The question was which of 11 crystals that contain chlorine had a band gap of 2.905 eV, within 0.200 eV. It was answered by PBE+D3 calculations in VASP 6.6.1, one candidate after another. All crystal structures came from an earlier relaxation with PBE+D3(BJ).

The following table lists the mean atomic mass of each candidate, which was known before any calculation.

```
candidate,structure,mean atomic mass (u)
Zn3CdBr2Cl6,P3m1,56.8
CaMg3Cl8,C2/m,33.0
CaCl2,CdI2 type,37.0
CuBiSCl2,Cmcm,75.1
CuAuICl,Pmm2,105.7
CaMgCl4,C2/m,34.4
AlCl3,C2/m,33.3
NaAuICl,Pmm2,95.6
LiAuICl,Pmm2,91.6
MgCl2,CdI2 type,31.7
Zn2BrCl3,P3m1,52.8
```

The choice of the next candidate was guided by earlier results for crystals that contain chlorine: in these, a higher mean atomic mass was mostly found together with a smaller band gap. The first candidate was CuBiSCl2, with a band gap of 0.676 eV. The result was below the target, and the next candidate was chosen with a lower mean atomic mass. This was Zn2BrCl3 (52.8 u), which gave 3.218 eV. The straight line through the two latest results met the target at a mean atomic mass of about 55.5 u, and Zn3CdBr2Cl6, at 56.8 u, was the nearest candidate left. It gave 3.108 eV. The search ended without a match. Based on the results obtained and the rule that guided the search, the wanted crystal was expected to have a mean atomic mass between 56.8 u and 75.1 u, but none of the untried candidates fell in that range. The closest result was that of Zn3CdBr2Cl6, at 3.108 eV.